In this part we want to find the biaxial strain in the (0001) plane at which the mean nearest-neighbour distance of ZrMn6Al3As3 (P-6m2) reaches 2.5744 Å, within 0.0008 Å. To answer this we ran calculations with PET-OMat-S in UPET. Our choice was restricted to the settings we could actually run, which were 0, +1.5, +3 and +4.5 %.

We started at 0 % and got 2.5592 Å.

So far the value is too low. We know that stretching a crystal usually moves its atoms apart, so the next step was +3 %, which gave 2.5730 Å.

Since the last step helped but did not reach the target, we continued to +4.5 %, which gives 2.5769 Å.

So the search ends without a match. The results for the neighbouring settings +3 % and +4.5 % bracket 2.5744 Å, but both are outside the tolerance. We report +3 %, which is closest with 2.5730 Å. A straight-line estimate between the two gives about +3.5 %.